Our task is to find, among 12 crystals that contain aluminium, a crystal whose effective electron mass is 0.320 mₑ, within 0.010 mₑ. Each candidate is calculated in turn with PBEsol, using SIESTA 5.4.2. We did not relax the structures with the same method: that step had already been done with PBE. For each candidate, the table lists the minimum direct gap from earlier calculations.

```
candidate	structure	minimum direct gap (eV)
AlGa3O6	Cm	2.31
LuAlGaInO6	Cm	1.98
YAl3N4	C2/m	2.14
Al3Ga3In2N8	Pm	1.04
SrAl4PbTe8	P422	1.70
Al2Cu2TeSe3	C2	0.93
Al3AsP2	Pmm2	1.33
Al3InO6	Cm	2.46
Al2Ga3P5	I-4m2	1.45
LuScAl2O6	R3	4.61
ScAlGa2N4	Pm	2.64
Al5GaN6	R3	3.66
```

Earlier results for crystals that contain aluminium show that those with a larger minimum direct gap mostly have a larger effective electron mass. We use this to guide the choice.

We begin with AlGa3O6, for which the calculation gives 0.252 mₑ. Since we are below the target, we choose a crystal with a larger minimum direct gap. Al3InO6, at 2.46 eV, gives 0.325 mₑ. The search is finished, since this crystal comes close enough to 0.320 mₑ. It took two runs.